## Finding the shear strain between [1-100] and [11-20] that gives ZnCdTe2 (R3m) a chosen minimum direct gap

The question here is at which shear strain between [1-100] and [11-20] the minimum direct gap of ZnCdTe2 (R3m) reaches 0.838 eV, to within 0.005 eV. We answer it with revPBE+D3(BJ) calculations in CP2K. The available settings are 0, +1.12, +2.25 and +3.38 %. Any answer therefore has to be one of these values.

At +2.25 %, the starting point, the calculation yields 0.775 eV.

This is too low, and a single run does not tell us which way to go. So we make a second run, at +3.38 %, which gives 0.744 eV.

Drawing a straight line through the last two results, we expect the target near 0.0 %. We take the closest setting we can, 0 %, and get 0.838 eV.

This result meets the target within the tolerance, so we stopped the search at this point.

The table below lists every run described above, in the order in which it was made.

| strain (%) | minimum direct gap (eV) |
|---|---|
| 2.25 | 0.775 |
| 3.38 | 0.744 |
| 0 | 0.838 |